# Finding the biaxial strain in the (001) plane at which ZrNbF6 (Fm-3m) reaches a target density of states near the Fermi level

We look for the biaxial strain in the (001) plane that brings the density of states near the Fermi level of ZrNbF6 (Fm-3m) to 1.169 states/eV per atom (tolerance 0.010 states/eV per atom), using PBE in SIESTA 5.4.2. Runs are possible only at -3, -1.5, 0, +1.5 and +3 %.

Starting at 0 %, the calculation returns 1.062 states/eV per atom.

The value lies below the target, and a single point gives no direction. We therefore try -1.5 % and get 1.006 states/eV per atom.

A straight line through the last two runs reaches the target near +2.9 %. The nearest available setting is +3 %, which gives 1.175 states/eV per atom.

That is within the tolerance. The search ends after three runs.

This table collects the runs described above and keeps their original order.

```
strain (%)	DOS within 0.2 eV of the Fermi level (states/eV per atom)
0	1.062
-1.5	1.006
3	1.175
```